At what biaxial strain in the (001) plane does the strain normal to the plane of Na2S (antifluorite) come to 0.5 %, within 0.1 %? Calculations with PET-OMat-S in UPET 0.3.1 answer this. The available settings are limited to -1.6, -0.8, +0.8 and +1.6 %.

The first run, at +1.6 %, gives -1.2 %.
Our current value is too low, and a crystal that is stretched in a plane usually gets thinner across it. The search therefore moves to -0.8 %, which gives 0.6 %.
The search is complete after two runs. The setting -0.8 % gives 0.6 %, which meets the target of 0.5 %.